Among 11 crystals of space group Imm2, one with a longitudinal speed of sound of 4.216 km/s, within 0.100 km/s, is sought. Candidates are calculated one at a time with SevenNet-0 in SevenNet. Values of mean nearest-neighbour distance for the candidates, taken from earlier calculations:

| candidate | mean nearest-neighbour distance (Å) |
|---|---|
| AlGa3InAs5 | 2.51 |
| Ga2InSb3 | 2.73 |
| NbAlO4 | 1.84 |
| AlGa3InN5 | 1.98 |
| Hf2Ti2NbC5 | 2.24 |
| Si2Ge3Sn | 2.47 |
| W2MoN3 | 2.18 |
| AlGa3InP5 | 2.40 |
| As3N5 | 1.85 |
| Mg2Zn2SiGeO8 | 1.84 |
| HfTi2CN2 | 2.15 |

The choice is guided by earlier results for crystals of space group Imm2: where the mean nearest-neighbour distance is larger, the longitudinal speed of sound is mostly lower. The first candidate is Hf2Ti2NbC5, with a longitudinal speed of sound of 7.221 km/s. The result is too high, so Ga2InSb3 follows, with a larger mean nearest-neighbour distance of 2.73 Å. It yields 3.255 km/s. By a straight line through the last two results, the target lies at a mean nearest-neighbour distance of about 2.61 Å. AlGa3InAs5 (2.51 Å) is nearest and yields 4.242 km/s. The result is within the tolerance, and this crystal is the one sought.